Which of 12 crystals of space group R3m that contain oxygen has a band gap of 4.68 eV, within 0.20 eV? The band gap is calculated with PBEsol in GPAW for one candidate at a time.

The table below lists the formation energy of each candidate, taken from calculations made earlier.

```
candidate,formation energy (eV/atom)
CuPtSeO,-0.14
Zr2SnPbO6,-2.54
MgZr2PbO6,-2.69
HfSi3O8,-2.82
ZrSi3O8,-2.83
ScFeO3,-2.05
RuBiO3,-0.89
HfSnNO,-1.56
ZrTiGe2O6,-2.39
CaZr2PbO6,-2.90
LaFeAs2O6,-1.68
MgSnO3,-1.98
```

Earlier results for crystals of space group R3m that contain oxygen show that those with a higher formation energy mostly have a smaller band gap. This relation guides the choice among the candidates.

For RuBiO3, the first candidate, the calculated band gap is 0.00 eV. The result is too low. The next candidate therefore has a lower formation energy: ZrSi3O8, at −2.83 eV/atom, which gives 4.64 eV. With this result the search is complete after two runs, and this crystal is the one sought.